## Which of the point defects in crystals that contain carbon has the wanted defect formation energy

Here is how I searched 13 point defects in crystals that contain carbon for a defect formation energy of 5.972 eV, within 0.200 eV. The runs used PBEsol in VASP 6.6.1, one candidate at a time. From earlier calculations, the candidates have the following outward shifts of the neighbours.

\begin{tabular}{lrrr}
\hline
candidate & crystal structure & defect & mean outward shift of neighbours (Å) \\
\hline
Ta4CN & P-3m1 & C vacancy, cell of 23 atoms & 0.02 \\
TiNbAlC & P-6m2 & Al-on-C antisite, +0.5\% biaxial strain in the (0001) plane, cell of 32 atoms & 0.20 \\
TaNbC2 & P4/mmm & Nb vacancy, cell of 31 atoms & 0.00 \\
Si4GeSnC4 & R3m & C vacancy (site 2 of 4), cell of 29 atoms & -0.04 \\
Si4C & R3m & Si vacancy (site 8 of 8), cell of 29 atoms & -0.47 \\
Ta3SiC4 & P-43m & Ta vacancy, cell of 31 atoms & 0.20 \\
SnGeSiC & P3m1 & Sn vacancy (site 2 of 3), cell of 35 atoms & -0.13 \\
Hf2Ti2CN3 & R-3m & Ti-on-Hf antisite, cell of 32 atoms & -0.03 \\
TaWCN & Pmm2 & N vacancy, cell of 31 atoms & 0.01 \\
TiSiC2 & P3m1 & Si vacancy (site 3 of 4), cell of 47 atoms & 0.43 \\
Al8BC5 & R-3m & C vacancy (site 3 of 3), cell of 41 atoms & 0.13 \\
TiTa2NbC4 & P2/m & Ti vacancy, cell of 31 atoms & 0.05 \\
Ti4C3N & Pm-3m & N vacancy, cell of 31 atoms & 0.10 \\
\hline
\end{tabular}

Among point defects in crystals that contain carbon, a larger outward shift of the neighbours mostly goes with a higher defect formation energy. That guides the choice here.

I started with the Sn vacancy in SnGeSiC, which gave -1.262 eV. Too low. Next was the Si vacancy in TiSiC2, with a larger outward shift of the neighbours of 0.43 Å. The result was 7.541 eV. The result was above the target. So I went to a smaller outward shift of the neighbours and chose the Al-on-C antisite in TiNbAlC (0.20 Å). That gave 6.016 eV. That matches 5.972 eV within the tolerance. This is the one. It took three runs.